Selecting a crystal from crystals of space group C2 by its mean nearest-neighbour distance

The aim of this numerical experiment is to find, among 12 crystals of space group C2, one whose mean nearest-neighbour distance is 1.57 Å within 0.04 Å. The mean nearest-neighbour distance is calculated with PBEsol in the unnamed plane-wave code, one candidate at a time.

The following table lists the mean atomic mass of each candidate, which is already known.

| candidate | mean atomic mass (u) |
|---|---|
| Ge2CO6 | 28.14 |
| Sr3Cu2PbO6 | 57.76 |
| La2AuPt3Si2Sn2 | 135.36 |
| AlGaP2S8 | 34.59 |
| Sn2CO6 | 38.38 |
| TaNb3P4 | 72.95 |
| La2TaNbS8 | 67.35 |
| YScTa2O8 | 51.98 |
| LuYSi2O7 | 39.28 |
| Ni3Pd3C2 | 64.92 |
| LiNbP3HO10 | 22.11 |
| Ti2Ni3Ge | 57.41 |

In earlier results for crystals of space group C2, those with a higher mean atomic mass have mostly shown a larger mean nearest-neighbour distance too, and the selection of candidates relies on this.

The search starts with Ni3Pd3C2, whose mean nearest-neighbour distance is calculated to be 1.93 Å. Because the last result is too high, we move to Sn2CO6, whose mean atomic mass of 38.38 u is lower. The calculation yields 1.63 Å. By a straight line through the last two results, the target lies near a mean atomic mass of 33.07 u. AlGaP2S8 comes closest among the rest (34.59 u) and gives 2.09 Å. With AlGaP2S8 the value moved in the wrong direction, so the mean atomic mass alone does not decide the result. Nevertheless, the search is continued. To bring the value down toward the target, a crystal with a lower mean atomic mass is chosen next: LiNbP3HO10, at 22.11 u, which gives 1.54 Å. The crystal therefore matches the target within the tolerance and is the one the search was looking for.